Sought: a crystal among 11 crystals that contain lithium whose density is 1.221 g/cm³, within 0.200 g/cm³. The density is obtained with MACE-MPA-0 in MACE 0.3.16, for one candidate at a time. The mean atomic mass of each candidate is already known and is listed below.

| candidate | mean atomic mass (u) |
|---|---|
| KLi2AuO2 (Ama2) | 46.99 |
| Li2AlGaO4 (P-3m1) | 21.82 |
| LiHf2BiO6 (Fm-3m) | 66.89 |
| LiMgPtSn (F-43m) | 86.26 |
| LiFeAs2O7 (C2) | 29.51 |
| Li9Pb4 (P6_3/mmc) | 68.56 |
| LiAg3I4 (C2/m) | 104.77 |
| LiInS2 (Pna2_1) | 46.47 |
| Li2SiPb (P6_3/mmc) | 62.29 |
| Li2BiAsO6 (R3) | 39.38 |
| NaLi2H3 (P-3m1) | 6.65 |

Earlier results for crystals that contain lithium show that those with a higher mean atomic mass mostly have a higher density. This was used to guide the choice of candidates. LiFeAs2O7 is calculated first. A density of 3.997 g/cm³ is obtained. A crystal with a lower mean atomic mass is required, as the last value is too high. NaLi2H3, whose mean atomic mass is 6.65 u, yields 1.102 g/cm³. The target of 1.221 g/cm³ is matched within the tolerance by this crystal, and the search was closed after two runs.